Which of 12 crystals that contain yttrium has a formation energy of -1.020 eV/atom, within 0.090 eV/atom? The formation energy is calculated with HSE06 in VASP for one candidate at a time.

Earlier calculations provide the mean nearest-neighbour distance for all candidates. These values are collected below.

```
candidate  structure  mean nearest-neighbour distance (Å)
LiYRhSb        F-43m                               2.8527
LaLu3Y2O9         Cm                               2.2338
LaYSi2O7        C2/m                               1.7513
Sr2YFeO6       Fm-3m                               2.0756
LaYGa2O6         R32                               2.0367
Y2CuAgO4       P-3m1                               2.0262
YAgO2       P6_3/mmc                               2.1142
YSc2InN4        P4mm                               2.2369
YScAlInN4       P2/m                               2.1985
YAl2Cu3O6       C2/m                               1.8973
YBiO3           P3m1                               2.2899
YBiO3          P-3m1                               2.3233
```

Within crystals that contain yttrium, earlier results link a larger mean nearest-neighbour distance to a higher formation energy in most cases. The candidates are chosen accordingly. First, YScAlInN4 is calculated, giving a formation energy of -1.161 eV/atom. Too low a value calls for a larger mean nearest-neighbour distance, so YSc2InN4 (2.2369 Å) follows. It gives -1.428 eV/atom. Against the rule of thumb, the result for YSc2InN4 lies further from the target. The mean nearest-neighbour distance alone does not determine the outcome, so the search proceeds. Because the result is too low, YBiO3 (P-3m1) is calculated next. Its mean nearest-neighbour distance of 2.3233 Å is larger, and it yields -2.366 eV/atom. The calculation for YBiO3 (P-3m1) did not bring the result closer to the target, which shows that factors other than the mean nearest-neighbour distance play a part. The search goes on. Because the result is too low, LiYRhSb is calculated next. Its mean nearest-neighbour distance of 2.8527 Å is larger, and it yields -1.056 eV/atom. With this result the search for a crystal matching -1.020 eV/atom is complete.